Finding the strain along [11-20] under uniaxial stress that gives Al3Ga2P5 (R3m) the band gap we want

For Al3Ga2P5 (R3m), we look for the strain along [11-20] under uniaxial stress that brings the band gap to 1.552 eV, within 0.020 eV. Each run uses r2SCAN in VASP. Here the calculations cover 0, +1.2, +2.4 and +3.6 % and no other settings.

The first run, at 0 %, gives 1.871 eV. Starting at an end of the range, we get a value that is too high. That leaves one direction to search in. +1.2 % comes next and gives 1.793 eV. We're heading the right way and need to go further, so we run +3.6 % and get 1.564 eV. This one lands close enough to 1.552 eV, inside the tolerance, and the search ends.